How the strain along [001] under uniaxial stress can be chosen to give HfC (rock salt) a required transverse strain

In this example we ask at which strain along [001] under uniaxial stress the transverse strain of HfC (rock salt) reaches -0.43 %, within 0.05 %. We answer the question with calculations using PBEsol in VASP 6.6.1. Only the settings -3, -1.5, +1.5 and +3 % are available for the calculations.

Our starting point is +1.5 %, which gives -0.24 %. The value so far is too high. We know that a crystal that is stretched in one direction usually shrinks across it, so the next setting to try is +3 %. It gives -0.46 %.

This is within the tolerance of the target, so the search ends here after two runs. If we interpolate between the results, we find that exactly -0.43 % would be obtained at approximately +2.80 %.